# Finding the biaxial strain in the (001) plane at which AlSb (zinc blende) reaches a target minimum direct gap

Problem: for AlSb (zinc blende), which biaxial strain in the (001) plane brings the minimum direct gap to 1.25 eV within 0.01 eV? Each trial is a PBEsol calculation in Quantum ESPRESSO. We may compute the crystal at 0, +0.5, +1 and +1.5 % and at no other setting.

Start at 0 %: the result is 1.46 eV. An end setting was used first and its value is too high. Only one side is left to search, and +0.5 % comes next, with 1.39 eV.

A linear estimate gives about +1.50 %. The nearest setting that can be run is +1.5 %. It gives 1.25 eV. This lies within the tolerance, so the search ends after three runs.